A search over the biaxial strain in the (0001) plane for a target volume per atom of Ru (hcp)

The aim is to find the biaxial strain in the (0001) plane at which the volume per atom of Ru (hcp) equals 13.97 Å³ to within 0.02 Å³. I use PET-MAD-S 1.6 calculations carried out with UPET. Only the settings 0, +0.75, +1.5 and +2.25 % could be computed, so the answer has to be chosen from among them.

A first calculation at 0 % results in 13.52 Å³.

At this point my result was too low. It is known that stretching a crystal usually gives it more volume, so the next setting I chose was +0.75 %, and it yielded 13.67 Å³.

A linear estimate from the last two points gives about +2.25 %. I therefore run at +2.25 %, the nearest available setting, and get 13.98 Å³.

The result agrees with 13.97 Å³ within the tolerance, which concluded the search. In total I made three runs.